We need the pressure that brings the change in volume per atom of Ca4SbBr2N (I-4m2) to -7.9 %, within 0.3 %. Runs are made with PBEsol in GPAW 26.7.0. Results can be obtained only for 1, 2, 3 and 4 GPa.

First run, at 2 GPa: -4.5 %. Above target. We try 3 GPa to learn which way to move. It gives -6.4 %. The last two points, joined by a straight line, hit the target near 3.8 GPa. Next run: 4 GPa. Result: -8.1 %. This falls within the tolerance, and the search is done.

The runs above are summarized in the table below, oldest first.

| pressure (GPa) | change in volume (%) |
|---|---|
| 2 | -4.5 |
| 3 | -6.4 |
| 4 | -8.1 |